The search covers 12 crystals that contain iron and stops at one whose Debye temperature is 561.1 K, within 10.0 K. Calculations use PBEsol in GPAW, one candidate per run.

Values of the mean nearest-neighbour distance, known from earlier calculations, are available for every candidate:

| candidate | structure | mean nearest-neighbour distance (Å) |
|---|---|---|
| FeNi3 | Cu3Au type | 2.471 |
| HfInFeCo | F-43m | 2.662 |
| LiTiFePt | F-43m | 2.558 |
| Al2FeRh | Heusler | 2.529 |
| MnFeNi | P3m1 | 2.378 |
| MnFe | CsCl type | 2.411 |
| TaFe | CsCl type | 2.628 |
| FePd3 | Cu3Au type | 2.710 |
| FeSeS | P2/m | 2.260 |
| Fe3Ge | Cu3Au type | 2.543 |
| VFeSb | half-Heusler | 2.480 |
| FeTeS | Pmn2_1 | 2.332 |

Earlier results for crystals that contain iron show that those with a larger mean nearest-neighbour distance mostly have a lower Debye temperature. The search uses this to choose the next candidate.

1. The search starts with VFeSb, which gives 383.8 K.
2. Since the value is below the target, a crystal with a smaller mean nearest-neighbour distance is chosen next. This is FeSeS, at 2.260 Å, and it gives 567.6 K.

With this value inside the tolerance, the crystal is the one sought, and the workflow finishes after two runs.